I now ask what uniaxial strain along z brings the band gap of SrTiO3 (cubic perovskite) to 1.85 eV, allowing a tolerance of 0.01 eV. To find out, I carried out a series of LDA calculations in the unnamed plane-wave code. Calculations are available only at the following settings: 0, +0.6, +1.2, +1.8 and +3 %.

A first calculation at +0.6 % yields 1.83 eV. That is too low, but from one point alone I cannot tell which direction raises it. I therefore tried 0 % and obtained 1.85 eV. This lies within the tolerance of the target, so I end the search here, after two runs.